The biaxial strain in the (001) plane is sought at which the minimum direct gap of NaF (rock salt) comes to 7.216 eV, to within 0.020 eV. Runs use r2SCAN with Quantum ESPRESSO. The answer is limited to the computed settings, which are -2, -1, 0, +1 and +2 %.

A first calculation at −1 % yields 7.512 eV. The value is above the target. With one point the direction is unknown, so the next run is at −2 %, giving 7.607 eV. A straight line through the last two runs reaches the target at about +2.1 %. The nearest available setting, +2 %, gives 7.221 eV. The result meets the target of 7.216 eV within the tolerance. The search is complete.